Problem: at which pressure does the Fermi velocity of Re (hcp) reach 5.574 ×10⁵ m/s, within 0.007 ×10⁵ m/s? Calculations with PBEsol in VASP answer this. The set of settings for which results can be obtained is limited to 0, 2, 4, 6 and 8 GPa.

First run: 6 GPa, result 5.644 ×10⁵ m/s.

Too high, direction unknown. Second run at 2 GPa: 5.577 ×10⁵ m/s.

This meets the target 5.574 ×10⁵ m/s within the tolerance. The search ends, having taken two runs.